# Identifying a crystal with the target density among crystals of space group P4/mmm

Candidates from 12 crystals of space group P4/mmm are calculated one by one with PBE in VASP until one has a density of 11.4 g/cm³ within 0.3 g/cm³. Known values of mean atomic mass for the candidates are given below.

```
candidate  mean atomic mass (u)
Zn2N                      48.26
BaSi4                     49.93
Al4B3Sb                   32.76
AlAs5                     66.93
WCl                      109.65
NaCr                      37.49
Cd4TeO3                   78.15
TaAuMo                   157.96
Mg2C3                     16.93
Sc3Ga2As                  58.21
B3As                      26.84
Zn3In4O                   83.93
```

Earlier results for crystals of space group P4/mmm show that those with a higher mean atomic mass mostly have a higher density, which guides the choice. Zn2N comes first and gives 6.2 g/cm³. The value falls short of the target, so WCl, with a higher mean atomic mass of 109.65 u, comes next and gives 9.9 g/cm³. Since the result is too low, we turn to a higher mean atomic mass and take TaAuMo (157.96 u). It gives 11.5 g/cm³. The search therefore ends here, with this crystal as the one sought.